This search goes through 12 crystals of space group P3m1 looking for a density of 2.983 g/cm³ within 0.200 g/cm³. The density of each candidate comes from a separate optB88-vdW calculation in CP2K.

For every candidate the mean atomic mass is known in advance, as shown here.

```
candidate   mean atomic mass (u)
Al4TeSeS2                     47
AgAuPd2Sn                    127
SiPb7C8                       98
TaMoTe2Se2                   115
ScAlN2                        25
InAlN2                        42
AlInSb2N4                     55
HfTiNbN3                      60
SiGe7C8                       40
Zn3CdTe4                     102
SiSn7C8                       60
Ti3Se5S                       63
```

Among crystals of space group P3m1, a higher mean atomic mass has mostly gone with a higher density in earlier results, and the search uses this to choose candidates.

For TaMoTe2Se2, the first candidate, we get 7.665 g/cm³. Too high, so we pick a candidate with a lower mean atomic mass. Al4TeSeS2 has 47 u and gives 3.120 g/cm³. This crystal meets the target within the tolerance. The search took two runs in total.